Looking through crystals of space group Pmm2 that contain antimony for a target density of states near the Fermi level

Using r2SCAN in VASP, we search 11 crystals of space group Pmm2 that contain antimony for one with a density of states near the Fermi level of 0.287 states/eV per atom, allowing a deviation of 0.010 states/eV per atom. Candidates are calculated one at a time. Note the two steps: the structures were relaxed with PBE, and the properties were calculated afterwards with a different method.

We already have the mean atomic mass for all candidates, as listed below.

```
candidate   mean atomic mass (u)
AlSb3As4                   86.49
KYPt2Sb2                  126.95
AlBSbP                     47.63
Na3Sb                      47.68
In3Sb                     116.55
Ga3InSbN3                  60.97
AlGaSbN                    58.12
BaPd2BiSb                 136.18
AlSbAsP                    63.66
InBSbAs                    80.58
Zn3Pt3SnSb                127.73
```

For crystals of space group Pmm2 that contain antimony, a higher mean atomic mass has mostly gone together with a higher density of states near the Fermi level in earlier results, and this helps us decide which candidate to try.

The first candidate is Ga3InSbN3, with a density of states near the Fermi level of 0.118 states/eV per atom. That is too low. Moving to a higher mean atomic mass, we take In3Sb, whose mean atomic mass is 116.55 u. Its result is 0.462 states/eV per atom. Drawing a straight line through the previous two points, the target should be near a mean atomic mass of 88.28 u. The nearest remaining candidate is AlSb3As4, at 86.49 u, which gives 0.155 states/eV per atom. After three runs, the search ends without a match. From the results so far and the rule that guided the search, the crystal we are looking for should have a mean atomic mass between 86.49 u and 116.55 u. However, none of the untried candidates falls in that range. The closest result was that of AlSb3As4, at 0.155 states/eV per atom.